# Search among films with (001) faces for a crystal with a specified electron affinity

From 11 films with (001) faces, a crystal with an electron affinity of 3.55 eV, within 0.20 eV, was sought. Each candidate was calculated individually with r2SCAN in VASP.

For each candidate, the band gap was already available from earlier calculations and is listed here.

| candidate | crystal structure | film | band gap (eV) |
|---|---|---|---|
| ZnWO4(001) | P2/c | 12.3 Å | 3.1 |
| CaTiO3(001) | Pnma | 10.7 Å | 3.1 |
| Th2CeO6(001) | Immm | 5.8 Å | 1.7 |
| MgO(001) | rock salt | 12.6 Å | 4.3 |
| AuO(001) | C2/c | 5.1 Å | 0.3 |
| MgGeO2(001) | Pnma | 10.1 Å | 2.1 |
| BaCeO3(001) | Pnma | 6.2 Å | 2.4 |
| SnTe(001) | rock salt | 9.4 Å | 0.4 |
| SrS(001) | rock salt | 12.0 Å | 3.0 |
| PbSe(001) | rock salt | 15.4 Å | 1.0 |
| Zn2CuAs2O8(001) | P-1 | 6.3 Å | 1.6 |

Among films with (001) faces, earlier results showed that the electron affinity was mostly smaller where the band gap was larger, and candidates were chosen accordingly.

Starting with SrS(001), we obtained 1.79 eV.

The next candidate, Th2CeO6(001), was chosen for its smaller band gap of 1.7 eV, because the previous value was too low. It gave 2.52 eV.

The result was too low, so a crystal with a smaller band gap was chosen next: PbSe(001), with a band gap of 1.0 eV. It gave 3.58 eV.

This matched the target of 3.55 eV within the tolerance, so this crystal was the one being looked for.